# Choosing the share of Ag replaced by Li for Ag (fcc) to reach a set lattice parameter a

This search looks for the share of Ag replaced by Li that brings the lattice parameter a of Ag (fcc) to 4.110 Å, with a tolerance of 0.001 Å, using PBE calculations run in SIESTA. The available settings for this search are 0, 3.7, 6.25 and 12.5 %, so the answer has to be taken from these alone.

The initial setting is 0 %, and it gives 4.136 Å. The starting setting was at one end of the range, and the value it produced is too high. This leaves only settings on one side to try. We therefore continue with 3.7 %, which yields 4.129 Å. Drawing a straight line through the two most recent points gives roughly 13.7 % for the target. The closest setting we can use is 12.5 %, and it yields 4.110 Å. This is within the tolerance, and the search ends with three runs in total.

All runs discussed so far are summarized in the following table, listed in the sequence in which they were carried out.

| share replaced (%) | a (Å) |
|---|---|
| 0 | 4.136 |
| 3.7 | 4.129 |
| 12.5 | 4.110 |